To find the biaxial strain in the (001) plane at which the density of AlGa4As5 (I-4) comes to 4.99 g/cm³ (within 0.01 g/cm³), I did a series of PBEsol calculations with GPAW. Keep in mind that the calculations can only be done at -2.4, -1.6, -0.8 and 0 %.

The first run, at 0 %, gave 4.91 g/cm³. With the current value too low, and given that stretching a crystal usually lowers its density, the sensible next step was −0.8 %. It produced 4.95 g/cm³. A straight line through the last two runs reaches the target at about −1.60 %. The nearest setting available is −1.6 %, which gave 4.99 g/cm³. That was close enough, so the search ended after three runs.